# Finding the biaxial strain in the (001) plane that gives Si2GeSn (Pmm2) the wanted density

At which biaxial strain in the (001) plane does the density of Si2GeSn (Pmm2) reach 4.339 g/cm³, within 0.007 g/cm³? To answer this I ran calculations with LDA in VASP 6.6.1. The calculations can only be carried out at 0, +1, +2 and +3 %, so the answer is limited to these settings.

A first run at 0 % gave a value of 4.384 g/cm³. It is known that stretching a crystal usually lowers its density. As the value was too high, the next run used +2 %, and the result was 4.289 g/cm³. The last two runs, joined by a straight line, suggest about +0.9 %. At +1 %, the nearest setting available, the result was 4.335 g/cm³. As this is within the tolerance, no further runs were needed. The search took three runs in total.